Matching a required band gap within crystals that contain yttrium

The target is a band gap of 3.410 eV, with a tolerance of 0.040 eV, among 12 crystals that contain yttrium. Each candidate is calculated separately with PW91 in Quantum ESPRESSO. All geometries come from an earlier relaxation with PBE.

Here is the mean atomic mass for all candidates, which was known beforehand.

<table>
<tr><th>candidate</th><th>mean atomic mass (u)</th></tr>
<tr><td>Y2Sc3In2N7 (Imm2)</td><td>46</td></tr>
<tr><td>Y3Sc2GaN6 (P3m1)</td><td>43</td></tr>
<tr><td>Y3Sc2InN6 (Cm)</td><td>46</td></tr>
<tr><td>YGaInN3 (I4mm)</td><td>53</td></tr>
<tr><td>Y2Sc3Ga2N7 (Imm2)</td><td>39</td></tr>
<tr><td>Y5InN6 (C2/m)</td><td>54</td></tr>
<tr><td>YAlOs3Si (P6_3/mmc)</td><td>119</td></tr>
<tr><td>Y3Sc2InN6 (P3m1)</td><td>46</td></tr>
<tr><td>YBi2 (Cmce)</td><td>169</td></tr>
<tr><td>YAlRu3Si (P6_3/mmc)</td><td>75</td></tr>
<tr><td>YAlInN3 (I4mm)</td><td>45</td></tr>
<tr><td>YScO3 (R-3c)</td><td>36</td></tr>
</table>

Earlier results for crystals that contain yttrium show that those with a higher mean atomic mass mostly have a smaller band gap. That guides the choice of the next candidate.

I started with Y3Sc2InN6 (P3m1) and got a band gap of 0.513 eV. To bring the value up, the next candidate has a lower mean atomic mass: YScO3 (36 u). The result is 3.423 eV. That result is within the tolerance of the target, so this is the crystal the search was after.